Looking among crystals of space group Pm-3m for one with a given effective hole mass

The question is which of 10 crystals of space group Pm-3m has an effective hole mass of 0.32 mₑ, within 0.02 mₑ. The effective hole mass is calculated for one candidate at a time with PBEsol in GPAW 26.7.0. Earlier calculations already give the band gap for every candidate, as listed here:

```
candidate  band gap (eV)
Ca3ZnF8            5.022
Ca3BiN             0.345
Ca4Te3Se           1.476
Sr4SeS3            2.255
Ca3SbCl3           1.687
Ca3SbN             0.363
Ca3AsN             0.661
Ca3PN              0.738
Ca4Se3O            1.893
Ba3GeS4            1.177
```

For crystals of space group Pm-3m, earlier results show that the effective hole mass is mostly larger where the band gap is larger, so the search follows that trend.

First up is Ca3SbCl3, with a result of 0.35 mₑ. As the result lies above the target, the search continues with Ca4Te3Se, where the band gap is smaller at 1.476 eV, and obtains 0.31 mₑ. That matches the target of 0.32 mₑ, and the search ends after two runs.